Problem: for Mg3Zn4CdO8 (Pm), which biaxial strain in the (001) plane brings the volume per atom to 12.60 Å³ within 0.02 Å³? Each trial is an r2SCAN calculation in VASP. The available settings are limited to -1.2, 0, +1.2 and +2.4 %.

We begin at 0 % and obtain 12.33 Å³. With the value too low and given that stretching a crystal usually gives it more volume, the search moves to +1.2 %. Result: 12.46 Å³.

The last two runs, joined by a straight line, meet the target at about +2.5 %. At +2.4 %, the nearest setting, the result is 12.59 Å³. This matches 12.60 Å³ within the tolerance, which ends the search.

The runs are listed below in the order in which they were made.

```
strain (%)  volume per atom (Å³)
0                          12.33
1.2                        12.46
2.4                        12.59
```